Looking through crystals of space group P3_121 for the target band gap

We search 10 crystals of space group P3_121 for one with a band gap of 2.402 eV, give or take 0.200 eV, running PBE in Quantum ESPRESSO 7.5 for one candidate at a time.

Earlier calculations give the mean nearest-neighbour distance for each candidate, listed in the table below.

| candidate | mean nearest-neighbour distance (Å) |
|---|---|
| ZrO2 | 1.968 |
| GaBiO4 | 1.892 |
| SnO2 | 1.969 |
| BeF2 | 1.564 |
| SiO2 | 1.626 |
| CO2 | 1.404 |
| GaSbO4 | 1.866 |
| BaZnO2 | 2.129 |
| GeO2 | 1.767 |
| AlPO4 | 1.578 |

Within crystals of space group P3_121, earlier results show that a larger mean nearest-neighbour distance mostly means a smaller band gap. The search relies on this rule for these crystals only.

First candidate: SiO2. Its band gap comes out at 5.707 eV.

Since the value is too high, we try ZrO2, which has a larger mean nearest-neighbour distance (1.968 Å). Result: 4.651 eV.

Above target, so a larger mean nearest-neighbour distance is next: BaZnO2 (2.129 Å) gives 2.337 eV.

That settles it. This crystal is the one sought, found after three runs.